This search looks for the biaxial strain in the (0001) plane at which the maximum zone-centre phonon frequency without LO shift of GeSnTe2 (R-3m) equals 135 cm⁻¹, to within 1 cm⁻¹. All runs are done with PBEsol in GPAW. The search is limited to the settings 0, +1.2, +2.4 and +3.6 %, since runs are possible there and nowhere else.

The first run, at 0 %, gives 143 cm⁻¹. The first run used a setting at one end of the range, and its result was too high. Only settings on one side of it remain. The next run uses +2.4 % and gives 135 cm⁻¹. This result is close enough to the target, so no further run is needed.